The aim is to find which of 12 crystals that contain nitrogen has a density of states near the Fermi level of 0.68 states/eV per atom, within 0.03 states/eV per atom. The density of states near the Fermi level is calculated for one candidate at a time with PBEsol+SOC in VASP. Before the calculations, the structures were relaxed using PBEsol.

Known values of mean atomic mass for each candidate are given in the table.

| candidate | mean atomic mass (u) |
|---|---|
| Nb2MoCN2 (P-6m2) | 53.6 |
| Fe3N2 (I4/mmm) | 39.1 |
| Mn3N2 (I4/mmm) | 38.6 |
| Mn3N (P-6m2) | 44.7 |
| Fe3N (P-6m2) | 45.4 |
| ZrHfTiN3 (I4mm) | 59.9 |
| La2BiN (P4/nmm) | 125.2 |
| TaNbN2 (P-6m2) | 75.5 |
| InNi3N (Pm-3m) | 61.0 |
| ZrHfN2 (P6_3/mmc) | 74.4 |
| WN (zinc blende) | 98.9 |
| Nb2WCN2 (P-6m2) | 68.3 |

Among crystals that contain nitrogen, a higher mean atomic mass has mostly gone together with a lower density of states near the Fermi level in earlier results, and the choice was made accordingly.

The search begins with ZrHfTiN3, which gives 0.34 states/eV per atom.

The value is under the target. Next is Mn3N2, whose mean atomic mass is lower, at 38.6 u. The result is 0.71 states/eV per atom.

The result matches the target of 0.68 states/eV per atom, so this is the crystal sought. The search took two runs.